At which share of Al replaced by In does the density of AlN (zinc blende) come to 6.117 g/cm³, within 0.200 g/cm³? This is found out here by a series of calculations with PET-OMat-S, carried out in UPET. It should be kept in mind that runs are possible at 0, 25, 50, 75 and 100 % and at no other settings.

A value of 6.641 g/cm³ is found in the first run, which is made at 100 %.

The search was started at an extreme setting, and the result came out too high. Only one direction is left open. With 50 %, the next run yields 5.374 g/cm³.

The next setting is found with a straight line through the last two runs, which meets the target at about 79 %. At 75 %, the nearest setting available, a value of 6.104 g/cm³ is obtained.

The required accuracy has been reached, and the search is finished with three runs.